# Screening crystals that contain sodium by mean nearest-neighbour distance

Which of these 11 crystals that contain sodium has a mean nearest-neighbour distance of 2.0378 Å, within 0.0300 Å? We find out by calculating one candidate after another with PET-OMat-S+D3(BJ) in UPET.

Known beforehand, the mean atomic mass of the candidates:

| candidate | structure | mean atomic mass (u) |
|---|---|---|
| NaGaTe2 | I4/mcm | 87.0 |
| Na2Zn2O3 | P4_32_12 | 32.1 |
| Na2LaLuS4 | C2/m | 61.0 |
| NaBiO2 | P6_3/mmc | 66.0 |
| Na2La2BiCl5 | I4/mmm | 71.0 |
| Na2PtH6 | Fm-3m | 27.5 |
| NaBiS2 | R-3m | 74.0 |
| Na3AsS4 | P-42_1c | 34.0 |
| Na2BrCl | R-3m | 40.3 |
| NaSbN2 | R-3m | 43.2 |
| Cs2NaAlCl6 | Fm-3m | 52.8 |

In earlier results for crystals that contain sodium, mean atomic mass and mean nearest-neighbour distance mostly rise together: a higher mean atomic mass, a larger mean nearest-neighbour distance. That tells us where to look. The first run, for NaSbN2, gives 2.2424 Å. The result is above the target, so we move to a lower mean atomic mass. Na2Zn2O3 has 32.1 u and gives 2.0425 Å. So this is the crystal we were looking for.